# Finding the biaxial strain in the (100) plane that gives Mg2SiSnN4 (I-4) a chosen minimum direct gap

The aim is to find the biaxial strain in the (100) plane at which Mg2SiSnN4 (I-4) has a minimum direct gap of 2.783 eV, to within 0.006 eV. Each trial setting is calculated with r2SCAN+rVV10 using VASP. Before these calculations, all structures were relaxed with a different method, PBE. Runs are available at -1.5, -0.75, 0, +0.75 and +1.5 % and at no other settings.

A first calculation at -1.5 % returns 2.801 eV.
With the first run at a limit of the range and its value too high, the remaining choices all lie on one side. The run at -0.75 % yields 2.785 eV.
This is within the tolerance, so the search is complete.